**Search for a target minimum direct gap among crystals that contain oxygen**

From a set of 12 crystals that contain oxygen, a crystal with a minimum direct gap of 3.49 eV, within 0.20 eV, is to be found. For this, G0W0@PBE calculations in VASP 6.6.1 are carried out on one candidate after another. The geometries were not optimized with the present method. They had been relaxed with PBE in advance. The mean atomic mass is already known for each candidate and is listed in the following table.

\begin{tabular}{lr}
\hline
candidate & mean atomic mass (u) \\
\hline
Mg3ZnO4 (Cmmm) & 25.3 \\
AlGaO3 (R32) & 28.9 \\
KCaCO3F (P-6m2) & 22.6 \\
MgCd3O4 (P3m1) & 53.2 \\
Ba2TeO (R-3m) & 104.6 \\
CaO (rock salt) & 28.0 \\
YBi2ClO4 (P4/mmm) & 75.8 \\
Zn2SiO4 (I4/mmm) & 31.8 \\
Mg2ZnO3 (P-3m1) & 27.0 \\
ZrTiPb2O6 (Amm2) & 64.9 \\
CsAu3O2 (P-3m1) & 126.0 \\
TaNbO5 (Cm) & 50.6 \\
\hline
\end{tabular}

For crystals that contain oxygen, the minimum direct gap is mostly smaller where the mean atomic mass is higher, according to earlier results. This relation informs the selection.

1. The first candidate is Ba2TeO, with a calculated minimum direct gap of 2.62 eV.
2. Because the result lies below the target, the choice falls on a crystal with a lower mean atomic mass, namely YBi2ClO4 (75.8 u). The calculated value is 2.44 eV.
3. With YBi2ClO4, the search moved away from the target rather than toward it, in contradiction to the rule of thumb. Evidently more than the mean atomic mass is involved. The search is carried on from here. As the value is too low, a candidate with a lower mean atomic mass is selected, namely MgCd3O4, with 53.2 u. Its result is 0.61 eV.
4. Against the expected tendency, MgCd3O4 takes the result further from the target. The mean atomic mass evidently does not determine the outcome alone, and the search goes on. Since the value falls short of the target, the next candidate should have a lower mean atomic mass. The calculation for KCaCO3F, whose mean atomic mass is 22.6 u, gives 6.88 eV.
5. A linear estimate through the last two points indicates a mean atomic mass of about 39.1 u for the target. The remaining candidate nearest to this is Zn2SiO4, at 31.8 u, which gives 3.54 eV.

The crystal thus meets the target of 3.49 eV, and the search concludes.